Candidates for a target electron affinity among films with (001) faces

Which of 9 films with (001) faces has an electron affinity of 6.0 eV within 0.1 eV? Candidates are calculated one at a time with PBE in VASP 6.6.1.

Candidate mean nearest-neighbour distances from earlier calculations are tabulated below.

\begin{tabular}{lrrr}
\hline
candidate & crystal structure & film & mean nearest-neighbour distance (Å) \\
\hline
Na4SnS4(001) & P-42\_1c & 14.0 Å & 2.60 \\
MgGeO3(001) & C2/m & 17.8 Å & 1.87 \\
LaLuO3(001) & Pnma & 5.8 Å & 2.17 \\
KSbSe2(001) & P2/c & 6.3 Å & 2.76 \\
YN(001) & rock salt & 12.3 Å & 2.38 \\
NaGdO2(001) & I4\_1/amd & 5.3 Å & 2.28 \\
ZnO(001) & rock salt & 13.0 Å & 2.16 \\
MgTa2O6(001) & P4\_2/mnm & 18.5 Å & 1.95 \\
NiWO4(001) & P2/c & 9.9 Å & 1.86 \\
\hline
\end{tabular}

Earlier results for films with (001) faces show that a larger mean nearest-neighbour distance mostly goes with a smaller electron affinity. This guides the choice among films with (001) faces. Starting with Na4SnS4(001), the calculated electron affinity is 3.8 eV. The result is below the target, so the next candidate has a smaller mean nearest-neighbour distance: ZnO(001), at 2.16 Å. It gives 4.5 eV. Since the value falls short of the target, NiWO4(001) is chosen next for its smaller mean nearest-neighbour distance of 1.86 Å. Result: 6.0 eV. This crystal meets the target of 6.0 eV within tolerance. The search ends after three runs.